Which thickness of a film with (11-20) faces gives AlH3 (R-3c) a band gap of 2.86 eV, to within 0.05 eV? Runs with PBEsol in Quantum ESPRESSO settle the question. Only the settings 4.4, 6.6, 8.8 and 11 Å are available for runs.

You start at 8.8 Å and obtain 2.08 eV. The value is below the target. A single run gives no direction, so you try 4.4 Å next and get 2.88 eV. The value is within the tolerance, and the search ends after two runs.